A search is made among 10 crystals with the antifluorite structure for a formation energy of -1.0197 eV/atom, within 0.0200 eV/atom. One candidate at a time is calculated, with LDA in CP2K.

Values of volume per atom from earlier calculations are given for each candidate in the table below.

```json
[
  {"candidate": "Mg2Cd", "volume per atom (Å³)": 24.3},
  {"candidate": "Zn2Ge", "volume per atom (Å³)": 16.9},
  {"candidate": "Al2Mo", "volume per atom (Å³)": 17.6},
  {"candidate": "Cd2Ge", "volume per atom (Å³)": 22.1},
  {"candidate": "Mg2Sb", "volume per atom (Å³)": 27.7},
  {"candidate": "Rb2Te", "volume per atom (Å³)": 47.8},
  {"candidate": "Hg2Ge", "volume per atom (Å³)": 23.0},
  {"candidate": "Ca2C", "volume per atom (Å³)": 19.4},
  {"candidate": "Mg2Sn", "volume per atom (Å³)": 25.1},
  {"candidate": "Hg2Sn", "volume per atom (Å³)": 26.4}
]
```

The choice was guided by earlier results for crystals with the antifluorite structure: where the volume per atom is larger, the formation energy is mostly lower.

A first calculation, for Cd2Ge, gives 0.1422 eV/atom. The result is too high, so a crystal with a larger volume per atom is taken next: Rb2Te, with 47.8 Å³. It gives -1.0251 eV/atom. The target is met by Rb2Te, at -1.0251 eV/atom. The search ends after two runs.